Screening crystals that contain bismuth for a target bulk modulus

Which of 12 crystals that contain bismuth has a bulk modulus of 38.5 GPa, within 3.0 GPa, is determined by calculating the bulk modulus of one candidate at a time with PET-OMAD-S in UPET 0.3.1. Values of volume per atom for the candidates, as obtained in earlier calculations, are collected below.

| candidate | volume per atom (Å³) |
|---|---|
| WBiAs (Pmn2_1) | 21.6 |
| TlBiSe2 (R-3m) | 28.6 |
| Cs2TaBiS6 (Fm-3m) | 27.1 |
| Cs2AgBiI6 (P4/mmm) | 43.8 |
| Sr6BiAsN2 (Fm-3m) | 26.6 |
| Hf6W6Bi3Sb (R3) | 18.9 |
| Ca4Li2PbBi (R-3m) | 27.8 |
| CaMg2BiN (P4/mmm) | 18.9 |
| CuAuSnBi (P3m1) | 21.7 |
| NaMgBi (P4/nmm) | 28.6 |
| Li3BiO4 (Pmn2_1) | 11.9 |
| Li4Mg4Bi3As (P-43m) | 24.0 |

The selection relies on a trend seen in earlier results for crystals that contain bismuth: a larger volume per atom mostly accompanies a lower bulk modulus.

The first calculation, for Hf6W6Bi3Sb, gives 165.7 GPa.

Since the value exceeds the target, the search moves to a larger volume per atom and takes Cs2AgBiI6 (43.8 Å³). Its result is 18.5 GPa.

Since the value falls short of the target, the search moves to a smaller volume per atom and takes TlBiSe2 (28.6 Å³). Its result is 39.4 GPa.

The result agrees with the target of 38.5 GPa within the tolerance, and this crystal is therefore the one that was sought.